The question addressed here is which strain along [001] under uniaxial stress gives Al5Sb2As2P (Cm) a density of 3.762 g/cm³, to within 0.005 g/cm³. Runs are carried out with PET-MAD-S 1.6 in UPET 0.3.1. Calculations can be run only at the following settings: -2.4, -1.2, 0, +1.2 and +2.4 %.

The search begins at +2.4 %, where the value is 3.682 g/cm³.

The value so far is too low. Since stretching a crystal usually lowers its density, the next setting lies on the side this indicates, and +1.2 % gives 3.709 g/cm³.

A straight line through the last two runs reaches the target at about -1.2 %. The nearest available setting is -1.2 %, which gives 3.763 g/cm³.

With this the target of 3.762 g/cm³ is met to within tolerance, and no further runs are needed.